Among 9 crystals of space group Pm that contain nitrogen, the aim was to find one with a longitudinal speed of sound of 5.768 km/s within 0.100 km/s. The longitudinal speed of sound was calculated for one candidate at a time with PBEsol in the unnamed plane-wave code.

The mean atomic mass was already known for every candidate and is listed below.

| candidate | mean atomic mass (u) |
|---|---|
| YScAlGaN4 | 36 |
| Si3Ge2SnN8 | 33 |
| Zr2HfSi3N8 | 40 |
| Si2SnN4 | 33 |
| AlGa5As3PN2 | 55 |
| Sc4GaInN6 | 37 |
| Ga7BN8 | 38 |
| Sc3AlN4 | 27 |
| Si3CN4 | 19 |

For crystals of space group Pm that contain nitrogen, previous results indicated that a higher mean atomic mass was mostly accompanied by a lower longitudinal speed of sound. This trend was used to choose the next candidate.

For Sc3AlN4, the first crystal calculated, the result was 8.412 km/s. Since the value exceeded the target, the next candidate had a higher mean atomic mass. This was Zr2HfSi3N8 (40 u), which gave 5.757 km/s. This matched the target of 5.768 km/s within the tolerance, so this crystal was the one being looked for.